### Effective electron mass of Hf3N2O3 (Cmcm) as a function of share of Hf replaced by Ge

For Hf3N2O3 (Cmcm), we look for the share of Hf replaced by Ge at which the effective electron mass equals 0.20 mₑ within a tolerance of 0.02 mₑ. The answer is found by running PBEsol calculations in the unnamed plane-wave code at several settings. The settings available for runs are 33.3, 50, 83.3 and 100 %, and each run uses exactly one of them.

The initial run is made at 33.3 % and gives 1.26 mₑ.

The search began at one end of the settings, where the result turned out too high. Only one direction was left open after that, and the following run, at 83.3 %, gave 0.25 mₑ.

The previous step was in the right direction but too small. A run further on, at 100 %, returns 0.21 mₑ.

That result lies close enough to the target of 0.20 mₑ, and no further runs were needed.